For GeSn2Te2Se (P-3m1), at which biaxial strain in the (0001) plane does the volume per atom come to 27.908 Å³ within 0.040 Å³? This is settled by PBEsol calculations in Quantum ESPRESSO. Only -1.6, -0.8, 0, +0.8 and +1.6 % are on offer as run settings.

A first calculation at 0 % comes out at 27.631 Å³.

+1.6 % was chosen next because stretching a crystal usually gives it more volume and the last value was too low. It comes out at 27.913 Å³.

Inside the tolerance, so no further runs are needed. Two runs in all.